The task is to find which of 14 crystals that contain indium has a band gap of 1.16 eV, within 0.08 eV. The band gap is calculated one candidate at a time with LDA in CP2K 2026.2. The crystal structures themselves had been relaxed beforehand with a different method, r2SCAN.

What we did know from the start is the mean atomic mass of each crystal:

| candidate | structure | mean atomic mass (u) |
|---|---|---|
| Al2GaInN4 | P-6m2 | 36.82 |
| In3SbAs2 | I-4m2 | 102.68 |
| Al2GaInN4 | Cm | 36.82 |
| In4SbAsP2 | Pm | 89.74 |
| In6Br5Cl | C2/m | 93.66 |
| GaInP2 | P-4m2 | 61.62 |
| Ga3In2SbAs4 | R3m | 86.03 |
| Al3InN4 | Cm | 31.47 |
| GaIn3Te3Se | Cm | 109.49 |
| YScInN3 | C2/m | 48.45 |
| AlGa2In2P5 | I-4m2 | 55.09 |
| In3SbAsP | Cm | 95.35 |
| In5As4P | I-4m2 | 90.48 |
| YGaIn2N4 | Pm | 55.54 |

A helpful pattern from earlier work on crystals that contain indium is that those with a higher mean atomic mass mostly have a smaller band gap. We can use that to decide which candidate to try. The first candidate is In3SbAs2, and its band gap comes out at 0.00 eV. Too low, so the next choice is a crystal whose mean atomic mass is lower. That is GaInP2, at 61.62 u, and it comes out at 0.67 eV. A linear estimate from the last two runs gives a mean atomic mass of roughly 31.59 u. The nearest crystal still available is Al3InN4 (31.47 u), with a result of 2.34 eV. From a linear estimate based on the last two results, a mean atomic mass of about 52.77 u is needed. Among the remaining crystals AlGa2In2P5, at 55.09 u, is nearest to that. It gives 1.11 eV. This is close enough to the target of 1.16 eV, so the search ends here, after four runs.